The question is which biaxial strain in the (11-20) plane gives SiC (wurtzite) a density of 3.354 g/cm³, within 0.006 g/cm³. It was answered by calculations with Tersoff in LAMMPS. Bear in mind that we can only look at 0, +0.8, +1.6 and +2.4 %, since those are the settings for which runs can be done here.

Starting from 0 %, the first result is 3.398 g/cm³. The value so far is too high. Since stretching a crystal usually lowers its density, the next setting to try is +1.6 %, which gives 3.314 g/cm³. A straight-line estimate through the last two runs lands at about +0.84 %. Since +0.8 % is the nearest available setting, that was run next, giving 3.355 g/cm³. That is close enough to the target of 3.354 g/cm³, and the search ends.